The question is which of the 13 crystals that contain cobalt reaches a formation energy of −0.5359 eV/atom within 0.0400 eV/atom. Each candidate gets its own calculation with WC in SIESTA 5.4.2. The mean atomic mass of each candidate is listed below. These values are already known.

| candidate | structure | mean atomic mass (u) |
|---|---|---|
| ZrHfCo4Ge4 | Cmmm | 79.60 |
| NbCo6W | P-6m2 | 78.79 |
| Rb2Co3S4 | Fmmm | 52.89 |
| InCoNi2Sb | P3m1 | 82.58 |
| MnFeCo3Ni3 | R-3m | 57.96 |
| CoCu3 | Imm2 | 62.39 |
| CoNiSi4 | R-3m | 38.33 |
| CoGe2 | I4/mmm | 68.06 |
| CoAg3 | Imm2 | 95.64 |
| TaCo6Mo | P4/mmm | 78.81 |
| TiCoSi | Pnma | 44.96 |
| Li2HfCoP2 | P-4m2 | 52.21 |
| Mn2Co2Ni3Pd | Pmm2 | 63.78 |

Earlier results for crystals that contain cobalt show that a higher mean atomic mass mostly goes with a higher formation energy. This guides the choice among the candidates. The search starts with CoAg3. The result is 0.3479 eV/atom. This is above the target. A candidate with a lower mean atomic mass is needed, and MnFeCo3Ni3 (57.96 u) is chosen. It gives −0.0207 eV/atom. The result is above the target, so a crystal with a lower mean atomic mass comes next. This is CoNiSi4, with 38.33 u. Its result is −0.5105 eV/atom. This crystal meets the target of −0.5359 eV/atom. The search stops here.